Finding the thickness of a film with (10-10) faces that gives BP (wurtzite) a chosen band gap

In this part I wanted to find out at which thickness of a film with (10-10) faces the band gap of BP (wurtzite) reaches 0.65 eV, within 0.02 eV. To answer this I ran calculations with LDA in VASP 6.6.1. All structures were taken from an earlier relaxation with PBE. My calculations are limited to the settings 5.5, 8.3, 11.1 and 13.8 Å.

The first calculation was at 13.8 Å, and the result was 0.45 eV. Since I had started at one end of the range and the result was too low, I could only move in one direction. I chose 8.3 Å next, and it gave 0.66 eV. Because this result is within the tolerance of the target, I did not need any further runs.